Here the thickness of a film with (0001) faces is varied until the calculated electron affinity of Ga2Se3 (P6_122) lies within 0.040 eV of 4.788 eV. All runs use PBEsol in CP2K. Calculations are limited to a fixed set of settings, namely 6.4, 9.6, 12.8 and 16 Å.

The search begins at 9.6 Å, where the calculation gives 4.632 eV. As the result is too low and the direction of change is not yet known, the workflow tries 12.8 Å next and obtains 4.774 eV. This result lies within the tolerance around the target of 4.788 eV, so the search stops here after two runs.